## Biaxial strain in the (001) plane and the density of CsY2AsC (P4mm)

This part of the data set records a search for the biaxial strain in the (001) plane that brings the density of CsY2AsC (P4mm) to 3.775 g/cm³, to within 0.005 g/cm³, using calculations with PET-MAD-S 1.6 in UPET 0.3.1. Calculations in this data set can be run only at -1, -0.5, 0, +0.5 and +1 %, and no intermediate settings are available.

At 0 %, the starting point, the calculation yields 3.791 g/cm³. The value so far was too high, and since stretching a crystal usually lowers its density, the search moved to +1 %, which gave 3.739 g/cm³. From a straight line through the previous two points, the target should lie at about +0.31 %. The run at +0.5 %, the closest setting available, returns 3.765 g/cm³. Between the neighbouring settings 0 % and +0.5 % the result passes the target of 3.775 g/cm³, but neither of them lands within the tolerance, and no setting satisfies the search. The nearest result belongs to +0.5 %, with 3.765 g/cm³. Interpolating linearly between the two gives an estimate of about +0.31 %.